The aim is a crystal among 15 crystals of two elements whose formation energy is -1.50 eV/atom, within 0.10 eV/atom. The formation energy is obtained with PBEsol in SIESTA for one candidate after another.

The following values of mean nearest-neighbour distance come from earlier calculations on the candidates.

\begin{tabular}{lr}
\hline
candidate & mean nearest-neighbour distance (Å) \\
\hline
PdBi (P2\_1/c) & 2.85 \\
Ge3Sn (P-6m2) & 2.52 \\
Cr3Si (Pm-3n) & 2.30 \\
AuSn3 (Cu3Au type) & 3.24 \\
K3P (P6\_3/mmc) & 3.26 \\
Hf3As4 (C2/m) & 2.64 \\
TiO2 (P2\_1/c) & 1.92 \\
VO2 (rutile) & 1.91 \\
NbN (P6\_3/mmc) & 2.20 \\
GaMo3 (Pm-3n) & 2.53 \\
TiCu (P4/nmm) & 2.56 \\
TaP (rock salt) & 2.51 \\
GeO2 (P4\_12\_12) & 1.78 \\
In6O (R-3m) & 2.39 \\
CaLi3 (Cu3Au type) & 3.34 \\
\hline
\end{tabular}

For crystals of two elements, earlier results link the mean nearest-neighbour distance to the formation energy: where the mean nearest-neighbour distance is larger, the formation energy is mostly higher. The choice of candidates follows this. The search starts with In6O, which gives -0.11 eV/atom. With the value too high, the next candidate is GeO2, with a smaller mean nearest-neighbour distance (1.78 Å). It yields -1.52 eV/atom. This is the crystal that was looked for, and the search ends.